Using VASP and PBE+D3(BJ), we sought the pressure at which the lattice parameter a of MgZn3Se2S2 (P3m1) comes to 3.818 Å, with a tolerance of 0.006 Å. No setting other than 0, 2, 4 and 8 GPa can be run.

The run at 0 GPa comes first and gives 3.947 Å. 4 GPa is run next, because the value is too high and pressure usually shortens the lattice parameters. It gives 3.875 Å. A linear estimate from the last two runs puts the target at about 7.2 GPa, so we run the closest setting, 8 GPa, and get 3.817 Å. This lies close enough to the target of 3.818 Å, and the search is complete after three runs.